Goal: find which of 8 crystals that contain niobium has an elastic constant C12 of 97.6 GPa, within 4.0 GPa. The elastic constant C12 is calculated for one candidate at a time with PET-OMat-S in UPET. Volume per atom of each candidate, from earlier calculations:

| candidate | structure | volume per atom (Å³) |
|---|---|---|
| NbAgP2 | R-3m | 17.1 |
| NbMoN | P4/nmm | 12.7 |
| NbInNi2 | P4/mmm | 15.5 |
| NbVSiN | R3m | 12.8 |
| TiNbC | P3m1 | 13.8 |
| NbMnSb2 | P-3m1 | 21.0 |
| Ti2NbC2N | I4mm | 10.5 |
| Nb2RuC | P6_3/mmc | 14.1 |

The choice follows earlier results for crystals that contain niobium: those with a larger volume per atom mostly have a lower elastic constant C12.

First candidate: NbMnSb2, with an elastic constant C12 of 57.2 GPa.

Since the value is too low, NbAgP2 is tried next for its smaller volume per atom of 17.1 Å³. It gives 87.6 GPa.

The last two results give a linear estimate of about 15.8 Å³ for the volume per atom. Among the remaining crystals NbInNi2 is closest, at 15.5 Å³. It gives 127.4 GPa.

NbAgP2 gave the closest result, 87.6 GPa. By the rule guiding the search and the results so far, the wanted crystal needs its volume per atom between 15.5 Å³ and 17.1 Å³. No untried candidate is in that window, so the search stops after three runs.